TaSiGe (I4mm): steering its lattice parameter c with the share of Ta replaced by Mo

The task is to find the share of Ta replaced by Mo at which TaSiGe (I4mm) has a lattice parameter c of 8.154 Å, within 0.006 Å. Calculations with MACE-MPA-0, run in MACE, provide the answer. The available runs cover 0, 25, 50, 75 and 100 % and nothing in between.

The first run, at 75 %, gives 8.135 Å. The value is below the target. One point gives no direction, so we try 50 % next and get 8.153 Å. This lies close enough to the target to end the search.